The question here is at which biaxial strain in the (0001) plane the density of Ti2Mo2Te7Se (P3m1) reaches 6.963 g/cm³, within 0.009 g/cm³. I answer it with calculations using rev-vdW-DF2 in VASP. For reference, the settings that can be run are -2.4, -1.6, -0.8 and 0 %. Values in between cannot be computed directly.

Starting at 0 %, the calculation gives 6.847 g/cm³. The value so far is too low. Since stretching a crystal usually lowers its density, the next run moves to -0.8 %, which gives 6.902 g/cm³. From the last two runs, a linear estimate gives -1.69 %. The closest setting available is -1.6 %, and it gives 6.957 g/cm³. This meets the target of 6.963 g/cm³ within the tolerance, which ends the search.